To find the strain along [0001] under uniaxial stress at which the density of Sc2O3 (R-3c) comes to 3.95 g/cm³ (within 0.01 g/cm³), I did a series of PBEsol calculations with SIESTA. Runs are possible at -2, -1, 0, +1 and +2 % and at no setting in between.

First I tried 0 % and got 3.98 g/cm³. With the current value too high, and given that stretching a crystal usually lowers its density, the sensible next step was +1 %. It produced 3.95 g/cm³. This lands close enough to the target of 3.95 g/cm³, and the search ended after two runs.